Exercise: search 9 crystals that contain zirconium for a Young's modulus of 218.2 GPa. The tolerance is 8.0 GPa. We calculate one candidate at a time with PET-OMat-S in UPET.

We already know the mean nearest-neighbour distance for every candidate from earlier calculations. They are collected in the following table.

| candidate | mean nearest-neighbour distance (Å) |
|---|---|
| ZrHfCo4Si4 (Cmmm) | 2.369 |
| Zr3HfTi2N6 (Cm) | 2.199 |
| ZrHf2MoO8 (Amm2) | 2.092 |
| Zr2HfTiSi4 (Pm) | 2.571 |
| ZrNbMoC2 (R3m) | 2.204 |
| Zr3HfC2N2 (Pmm2) | 2.296 |
| Zr3HfPt4Ge4 (P-43m) | 2.677 |
| ZrHf (R-3m) | 3.179 |
| ScZrHf2 (Pmm2) | 3.151 |

For crystals that contain zirconium, earlier results link the mean nearest-neighbour distance to the Young's modulus. A larger mean nearest-neighbour distance mostly comes with a lower Young's modulus. The search follows this trend. A first calculation for ScZrHf2 yields a Young's modulus of 133.7 GPa. The result falls short of the target. The next candidate should have a smaller mean nearest-neighbour distance. We take Zr3HfPt4Ge4, whose mean nearest-neighbour distance is 2.677 Å, and obtain 149.8 GPa. We are below the target. We therefore move to a smaller mean nearest-neighbour distance. The candidate Zr3HfC2N2 has 2.296 Å and gives 381.4 GPa. A linear estimate from the last two results suggests a mean nearest-neighbour distance of about 2.564 Å. Among those left, Zr2HfTiSi4 is nearest, at 2.571 Å. Its result is 219.5 GPa. This is within the tolerance. So this crystal is the one we were looking for.